Using PBE in VASP, we looked for the pressure at which the density of WSnO5 (I4mm) equals 5.04 g/cm³ to within 0.04 g/cm³. Because runs can only be done at 0, 2, 4 and 8 GPa, the question has to be settled at one of these settings.

The search begins at 0 GPa, where the value is 4.75 g/cm³. Our current value is too low. Physics points the way here: pressure raises the density. Following that, we moved to 4 GPa and obtained 4.92 g/cm³. Fitting a straight line through the two most recent results gives about 6.8 GPa, and the nearest setting, 8 GPa, yields 5.11 g/cm³. The target of 5.04 g/cm³ lies between the results for 4 GPa and 8 GPa, two neighbouring settings, and neither is close enough to count. The search therefore ends with 8 GPa as the closest setting, at 5.11 g/cm³. Linear interpolation between the two results suggests the target would be reached at about 6.5 GPa.